Which of 17 films with (001) faces has an ionisation energy of 6.790 eV (tolerance 0.100 eV)? Candidates are evaluated sequentially with PBE in VASP 6.6.1. From earlier calculations, the candidates have the following mean nearest-neighbour distances:

| candidate | crystal structure | film | mean nearest-neighbour distance (Å) |
|---|---|---|---|
| LaInO3(001) | Pnma | 5.8 Å | 2.145 |
| Hf5Te4(001) | I4/m | 3.8 Å | 2.823 |
| TaAlO4(001) | P2/c | 4.9 Å | 1.841 |
| GaBiO3(001) | C2/m | 13.8 Å | 2.053 |
| SiGeO4(001) | P2_1/c | 9.4 Å | 1.738 |
| LuScN2(001) | – | 10 Å, Sc at the surface | 2.214 |
| Si2GeN4(001) | P2_1/m | 13.6 Å | 1.735 |
| MgC2(001) | I4/mmm | 14.1 Å | 1.570 |
| NaBr(001) | rock salt | 15.1 Å | 2.982 |
| Hf3W2O10(001) | – | 8 Å, W at the surface | 1.945 |
| MgZnO2(001) | I4_1/amd | 4.3 Å | 2.126 |
| SrCaSi(001) | Pnma | 9.1 Å | 3.038 |
| ScAlInN3(001) | – | 13 Å, In at the surface | 2.123 |
| BaO2(001) | I4/mmm | 10.4 Å | 1.900 |
| YN(001) | rock salt | 12.3 Å | 2.376 |
| SnSe2(001) | Fd-3m | 5.5 Å | 2.636 |
| Ba2HfO4(001) | I4/mmm | 6.8 Å | 2.324 |

Among films with (001) faces, previous calculations indicate that those with a larger mean nearest-neighbour distance mostly have a lower ionisation energy, which is used to select the next candidate.

1. Initial candidate: SiGeO4(001), with 7.117 eV.
2. This is above the target, so the next candidate has a larger mean nearest-neighbour distance: TaAlO4(001), with a mean nearest-neighbour distance of 1.841 Å. It gives 6.767 eV.

With this result, the crystal matching the target of 6.790 eV is found.